We search 13 crystals that contain sulfur for one with a minimum direct gap of 2.1 eV within 0.1 eV, calculating minimum direct gap with mTASK in VASP for one candidate at a time. Input structures were relaxed with HSE06 in a separate step. Known values of mean atomic mass for all candidates are as follows.

```
candidate          mean atomic mass (u)
InAu2BS4 (I-4)                    80.98
NaAlHg2S4 (I-42m)                 72.42
RhSbS (P2_13)                     85.58
GaCd2CuS4 (I-42m)                 60.79
AlAgHg2S4 (I-42m)                 83.03
Cu2SiS3 (Cmc2_1)                  41.89
AlAuHg2S4 (I-42m)                 94.17
GeS2 (I-42d)                      45.58
Ag2GeS3 (Cmc2_1)                  64.09
In2S3 (R-3c)                      65.16
CdS (zinc blende)                 72.23
Cu2ZnSnS4 (I-4)                   54.93
Ag2SO3 (P2_1/c)                   49.30
```

Among crystals that contain sulfur, previous calculations indicate that those with a higher mean atomic mass mostly have a smaller minimum direct gap, which is used to select the next candidate.

The search starts with RhSbS: 1.6 eV.

The last value lies below the target. Moving to a lower mean atomic mass, InAu2BS4 (80.98 u) is calculated, and 1.2 eV is obtained.

The value for InAu2BS4 does not follow the expected dependence on mean atomic mass. The search proceeds with the remaining candidates. With the result too low, we turn to In2S3, which has a lower mean atomic mass (65.16 u). Result: 2.1 eV.

This crystal is therefore identified as the one sought, and no further candidates are examined.